Finding the pressure at which SrTiO3 (cubic perovskite) reaches a target volume per atom

For SrTiO3 (cubic perovskite), the pressure giving a volume per atom of 12.14 Å³ within 0.02 Å³ is located with revPBE calculations in Quantum ESPRESSO 7.5. Computations were restricted to 0, 2, 4 and 6 GPa.

Starting at 2 GPa, the result is 12.28 Å³. 4 GPa is chosen next because the value is too high and pressure lowers the volume per atom. It gives 12.14 Å³. This lies within tolerance, so the search stops after two runs.